I am looking for a crystal among 11 crystals that contain boron whose mean nearest-neighbour distance is 2.3767 Å, give or take 0.0200 Å. Each candidate is calculated separately with SCAN in GPAW. Known values of the mean atomic mass for all candidates:

```
candidate,mean atomic mass (u)
InB3P4 (P-43m),33.89
GaBN2 (P3m1),27.14
AlGa2BP4 (P-42m),37.64
GaBAs2 (P-4m2),57.59
ScBN2 (P3m1),20.95
YRh3B (Pm-3m),81.69
B2Te5 (I4/m),94.23
TaB2 (P6/mmm),67.52
B2AsP (P3m1),31.88
YB6 (Pm-3m),21.97
InBN2 (P3m1),38.41
```

Among crystals that contain boron, a higher mean atomic mass has mostly gone with a larger mean nearest-neighbour distance in earlier results, so I chose the next candidate on that basis. The first candidate is B2AsP, with a mean nearest-neighbour distance of 1.9903 Å. The value lies below the target, which points to a higher mean atomic mass. The next candidate is TaB2, with 67.52 u, and it yields 1.9903 Å. Below the target, so next comes B2Te5, whose mean atomic mass is higher at 94.23 u. It gives 2.3804 Å. That matches the target of 2.3767 Å, and the search ends after three runs.